Which biaxial strain in the (100) plane brings the density of CaLiCu4 (Cmmm) to 5.047 g/cm³, within 0.005 g/cm³, can be answered with PBE calculations in GPAW 26.7.0, and that is what was done here. Only 0, +0.5, +1 and +1.5 % are available as settings for the runs.

The first run, at 0 %, gives 5.145 g/cm³. The value so far is too high, and since stretching a crystal usually lowers its density, the next setting to try is +0.5 %, which gives 5.113 g/cm³.

Following a linear estimate based on the last two runs, the target lies near +1.53 %. The nearest available choice, +1.5 %, gives 5.048 g/cm³. The result is within the tolerance, which ends the search after three runs.